We want the pressure at which Ti (hcp) has a minimum optical phonon frequency of 129.7 cm⁻¹, give or take 0.5 cm⁻¹. I used PBE in Quantum ESPRESSO to find it. The runs are limited to 0, 5, 10 and 15 GPa.

The first run, at 10 GPa, gives 125.2 cm⁻¹.

That is too low. One run doesn't show which way to go, so I made a second one at 5 GPa. It gives 128.1 cm⁻¹.

The linear estimate from the last two runs is about 2.2 GPa. I used 0 GPa, the closest setting, and got 129.9 cm⁻¹.

That is close enough to the target of 129.7 cm⁻¹, and I stopped there.